The target is a band gap of 2.20 eV for HfZnCdGeO6 (R3), with a tolerance of 0.01 eV. The setting varied is biaxial strain in the (0001) plane. Each run is a PBE calculation in GPAW 26.7.0. The settings that can be computed are 0, +0.75, +1.5 and +2.25 %.

The first calculation is done at 0 %. It gives 2.34 eV. The first run sat at the edge of the available settings. It came out too high. Settings on only one side are left to try. The run with +0.75 % gives 2.27 eV. A linear estimate from the last two runs puts the target near +1.50 %. The run is made at +1.5 %, the closest available setting. The result is 2.20 eV. That is within the allowed distance from 2.20 eV. The search is complete.

Runs, in the order performed:

```
strain (%)  band gap (eV)
0                    2.34
0.75                 2.27
1.5                  2.20
```